### Biaxial strain in the (10-10) plane required for a target density of ZnO (wurtzite)

Calculations with PBEsol in Quantum ESPRESSO determine the biaxial strain in the (10-10) plane at which the density of ZnO (wurtzite) comes to 5.61 g/cm³, within 0.01 g/cm³. Runs can be performed at -2.4, -1.2, 0, +1.2 and +2.4 % and at no other setting.

A first run at 0 % yields 5.73 g/cm³. Because stretching a crystal usually lowers its density, a value that is too high calls for a move to +1.2 %. That setting gives 5.67 g/cm³.

The last two runs, joined by a straight line, reach the target at about +2.4 %. The run at +2.4 %, the nearest setting, yields 5.62 g/cm³. The target 5.61 g/cm³ is met within the tolerance, which ends the search after three runs.